Search over 9 crystals that contain indium for a volume per atom of 13.425 Å³, within 0.600 Å³. One SevenNet-l3i5 calculation per candidate, run in SevenNet.

Already available for all candidates is the mean atomic mass:

```json
[
  {"candidate": "GaInBN3", "structure": "P3m1", "mean atomic mass (u)": 39.56},
  {"candidate": "In5BN6", "structure": "Cm", "mean atomic mass (u)": 55.75},
  {"candidate": "ScAlIn2O6", "structure": "R3", "mean atomic mass (u)": 39.76},
  {"candidate": "La3InO", "structure": "Pm-3m", "mean atomic mass (u)": 109.51},
  {"candidate": "ScTaIn2As2", "structure": "F222", "mean atomic mass (u)": 100.90},
  {"candidate": "Ti3InN2", "structure": "P6_3/mmc", "mean atomic mass (u)": 47.74},
  {"candidate": "InIrO4", "structure": "I4_1md", "mean atomic mass (u)": 61.84},
  {"candidate": "GaIn2Sb3", "structure": "P-3m1", "mean atomic mass (u)": 110.77},
  {"candidate": "MnInNi2", "structure": "Heusler", "mean atomic mass (u)": 71.79}
]
```

Among crystals that contain indium, a higher mean atomic mass has mostly gone with a larger volume per atom in earlier results. The search uses this to pick candidates.

ScAlIn2O6 is calculated first and gives 11.677 Å³.

The result is too low. Moving to a higher mean atomic mass, Ti3InN2 at 47.74 u gives 12.803 Å³.

From the last two results on a straight line, the target lies at about 52.15 u in mean atomic mass. The run on In5BN6 (55.75 u) gives 13.950 Å³.

This crystal meets the target within the tolerance. The search stops here.